Finding the biaxial strain in the (0001) plane at which the mean nearest-neighbour distance of NbSe2 (CdI2 type) is 2.6072 Å, within 0.0010 Å, took several rev-vdW-DF2 calculations in CP2K 2026.2, which I describe below. The settings open to us are -3, -2, -1 and 0 %, and no other values can be run.

The first setting was -3 %, with a result of 2.6048 Å.

Since the value was too low and stretching a crystal usually moves its atoms apart, the sensible next step was -1 %. It gave 2.6155 Å.

Because the target falls between the values at -3 % and -1 %, the obvious next setting was -2 %, which gave 2.6099 Å.

The search ended without a match. The target of 2.6072 Å lies between the results for the neighbouring settings -3 % and -2 %, but neither comes within the tolerance. -3 % is the closer one, giving 2.6048 Å. Interpolating linearly between the two, the target would be reached at about -2.5 %.

To keep things in one place, I have collected all of those runs below, in the order they were made.

```
strain (%)  mean nearest-neighbour distance (Å)
-3                                       2.6048
-1                                       2.6155
-2                                       2.6099
```